A target minimum direct gap among crystals that contain magnesium

Among 11 crystals that contain magnesium, one with a minimum direct gap of 2.728 eV, within 0.080 eV, is wanted. Calculations with PBE in SIESTA 5.4.2 treat one candidate at a time.

The following table gives the formation energy of the candidates. The values come from earlier calculations.

<table>
<tr><th>candidate</th><th>formation energy (eV/atom)</th></tr>
<tr><td>MgZnTe2 (P3m1)</td><td>−0.60</td></tr>
<tr><td>Mg5Cd3S8 (P3m1)</td><td>−1.21</td></tr>
<tr><td>Mg2ZnCdO4 (Amm2)</td><td>−1.89</td></tr>
<tr><td>Mg4SiGeO8 (F-43m)</td><td>−2.50</td></tr>
<tr><td>BaMgSeO (Pm)</td><td>−2.10</td></tr>
<tr><td>Mg3ScGaO6 (R3m)</td><td>−2.70</td></tr>
<tr><td>MgZn2O3 (C2)</td><td>−1.88</td></tr>
<tr><td>MgZnGe2O4 (P3m1)</td><td>−1.37</td></tr>
<tr><td>MgZnAl4O8 (F-43m)</td><td>−2.82</td></tr>
<tr><td>MgCd2MoO6 (I4/m)</td><td>−1.75</td></tr>
<tr><td>Mg4SiSnO8 (P2/m)</td><td>−2.50</td></tr>
</table>

Among crystals that contain magnesium, a higher formation energy has in earlier results mostly gone together with a smaller minimum direct gap. The search draws on this tendency. The first candidate is BaMgSeO. Its minimum direct gap comes out as 1.954 eV. Since the value is too low, the next candidate should have a lower formation energy. For Mg3ScGaO6 (−2.70 eV/atom), the result is 2.461 eV. Too low a result points to a crystal with a lower formation energy. The choice is MgZnAl4O8, with −2.82 eV/atom. It yields 4.381 eV. The search ends without a match. On the results so far and the rule that guided the search, the wanted crystal should have a formation energy between −2.82 eV/atom and −2.70 eV/atom. None of the untried candidates lies in that range. The closest result was that of Mg3ScGaO6, at 2.461 eV.